## The ionisation energy of films that contain magnesium: a targeted screening

The ionisation energy of 8 films that contain magnesium is to be calculated with PBE in VASP 6.6.1, one candidate at a time, until one meets 5.6 eV within 0.1 eV. Earlier calculations provide the band gap for every candidate, as summarised below.

```json
[
  {"candidate": "Na2MgZnSb2(100)", "crystal structure": "–", "film": "9 Å, Mg at the surface", "band gap (eV)": 0.32},
  {"candidate": "Mg2AsI(11-20)", "crystal structure": "R3m", "film": "4.4 Å", "band gap (eV)": 1.89},
  {"candidate": "Mg5TeSe3S(100)", "crystal structure": "Imm2", "film": "6.4 Å", "band gap (eV)": 2.00},
  {"candidate": "MgSiO3(100)", "crystal structure": "C2/m", "film": "15.6 Å", "band gap (eV)": 3.14},
  {"candidate": "MgS(001)", "crystal structure": "rock salt", "film": "15.7 Å", "band gap (eV)": 2.77},
  {"candidate": "MgSiAs2(010)", "crystal structure": "Pna2_1", "film": "12.6 Å", "band gap (eV)": 1.35},
  {"candidate": "Mg2Pb(110)", "crystal structure": "antifluorite", "film": "4.9 Å", "band gap (eV)": 0.26},
  {"candidate": "Mg4TeSe3(11-20)", "crystal structure": "R3m", "film": "10.8 Å", "band gap (eV)": 2.16}
]
```

Among films that contain magnesium, a larger band gap has mostly gone with a higher ionisation energy in earlier results, which helped direct the search.

For the first candidate, Mg2Pb(110), the calculation gives 3.6 eV. Since the result lies below the target, we turn to a crystal with a larger band gap, namely Mg4TeSe3(11-20) (2.16 eV), which yields 5.7 eV. Since this result lies within the tolerance, the crystal is the one sought, and no further candidates were needed.